Among 13 crystals that contain zinc, the search is for a crystal with a band gap of 1.57 eV, within 0.08 eV, and the candidates are taken one by one and calculated with WC using FLEUR MaX-R8.1. The crystal structures used in these calculations had previously been relaxed with r2SCAN. The mean atomic mass of each candidate is already known and is listed in the table below.

```
candidate     structure  mean atomic mass (u)
MgZnO2               Cm                 30.42
ZnPbS2           P4/mmm                 84.17
CaZnO2            P-4m2                 34.36
Zn3CdO4              Cm                 46.57
ZnO           rock salt                 40.69
ZnIn2SnSb4        I-42m                112.60
ZnAl2O4          spinel                 26.19
CaZn3O4            R-3m                 37.53
ZnGeO3              R3c                 37.20
MgZn2O3          P6_3mc                 33.84
ZnS         zinc blende                 48.72
SrZn2N2           P-3m1                 49.28
ZnCd3Se2S2         P3m1                 78.08
```

Previous results for crystals that contain zinc suggest an opposing trend: where the mean atomic mass is higher, the band gap is mostly smaller, and the search draws on this.

The first crystal calculated is ZnO, which gives 0.85 eV. Because the value is below the target, ZnAl2O4 is tried next, since its mean atomic mass of 26.19 u is lower. It returns 4.01 eV. Drawing a straight line through the two most recent results places the target near a mean atomic mass of 37.39 u, so CaZn3O4, the closest of those left at 37.53 u, is calculated next and yields 1.56 eV. It follows that this is the crystal being looked for, found after three runs.